We want to find the pressure at which Ga7Te10 (R32) has a lattice parameter a of 13.70 Å, give or take 0.05 Å. To get there, we run r2SCAN in VASP. The runs are limited to 0, 2, 4, 6 and 8 GPa, with nothing in between.

At 0 GPa, the result is 14.58 Å. The value so far is too high, and we know that pressure usually shortens the lattice parameters. That points us to 4 GPa, which gives 13.91 Å. If you draw a straight line through the last two points, it reaches the target near 5.3 GPa. So we go to 6 GPa, the closest available, and get 13.71 Å. So 6 GPa is the answer, with 13.71 Å. That took three runs.